Finding the biaxial strain in the (110) plane that gives TiN (rock salt) a target Fermi velocity

Here the goal is a Fermi velocity of 6.574 ×10⁵ m/s for TiN (rock salt), to within 0.020 ×10⁵ m/s, by adjusting the biaxial strain in the (110) plane. I did the calculations with PBE in GPAW 26.7.0. My runs are limited to 0, +1, +2 and +3 %, with nothing in between.

I started at 0 % and got 7.008 ×10⁵ m/s.

With the first run placed at one end of the range of settings and its result too high, all remaining candidates lie on a single side. Among them, +2 % comes next, and it gives 6.712 ×10⁵ m/s.

Fitting a straight line to the last two points puts the target near +2.9 %, so I ran the closest available setting, +3 %, and got 6.576 ×10⁵ m/s.

That is within the tolerance, so I stopped there.